The biaxial strain in its plane is varied until the film height of LaLuTe6 (single layer), calculated with PBE in VASP, lies within 0.010 Å of 9.238 Å. Calculations are available only at -1.5, -0.75, 0, +0.75 and +1.5 %.

The first result, at 0 %, is 9.312 Å. Too high, but a single run gives no direction. A second run at -0.75 % gives 9.366 Å. A linear estimate from the last two runs puts the target near +1.03 %. The closest available setting is +0.75 %, which gives 9.258 Å. The last step went the right way but not far enough, so the next run is at +1.5 %. It gives 9.206 Å. Between +0.75 % and +1.5 % no further setting exists, although the target of 9.238 Å falls between their results. Neither is close enough. +0.75 % comes closest, at 9.258 Å, and a straight line through both results reaches the target at roughly +1.04 %.